### Candidates among crystals that contain tellurium for a set formation energy

The target is a formation energy of -0.149 eV/atom with a tolerance of 0.030 eV/atom, among 16 crystals that contain tellurium. Calculations use r2SCAN in the unnamed plane-wave code, one candidate at a time. Known values of mean atomic mass for all candidates:

| candidate | mean atomic mass (u) |
|---|---|
| Zn4BeTe2Se3 (Imm2) | 76 |
| GaAuTeSe (I2_12_12_1) | 118 |
| Zn2HgTe3 (I2_12_12_1) | 119 |
| Al4GeSb2Te (I-42m) | 69 |
| GaInTe2 (I4/mcm) | 110 |
| Hg5Te2Se2S (R3m) | 145 |
| Hg2Pb2TeSe3 (Fmm2) | 148 |
| Pb2TeS (Pmmm) | 144 |
| CdCuAgSiTe4 (I-4) | 103 |
| Be4Te3O (P-43m) | 54 |
| SnBiSbTe4 (P2) | 137 |
| Mg3ZnCd2Te6 (P31m) | 94 |
| Cd5Te2SeS2 (R3m) | 96 |
| Ca2Mg4Te3S3 (C2/m) | 55 |
| GaGeSbTe4 (I-4m2) | 111 |
| MgZnCd2Te4 (Amm2) | 103 |

Among crystals that contain tellurium, a higher mean atomic mass has mostly gone with a higher formation energy in earlier results, and the search uses this.

1. Al4GeSb2Te is calculated first and gives -0.266 eV/atom.
2. The value is too low. Moving to a higher mean atomic mass, we take Zn4BeTe2Se3, whose mean atomic mass is 76 u, and obtain -0.698 eV/atom.
3. Contrary to what its mean atomic mass suggests, the value for Zn4BeTe2Se3 moved away from the target. Factors other than the mean atomic mass matter, and the search goes on. Since the value falls short of the target, we pick Zn2HgTe3, with a higher mean atomic mass of 119 u. Its result is -0.299 eV/atom.
4. The last two results, joined by a straight line, point to a mean atomic mass of roughly 135 u. Among those left, SnBiSbTe4 is closest at 137 u, and its result is -0.129 eV/atom.

That matches the target of -0.149 eV/atom, and the search among the crystals stops here.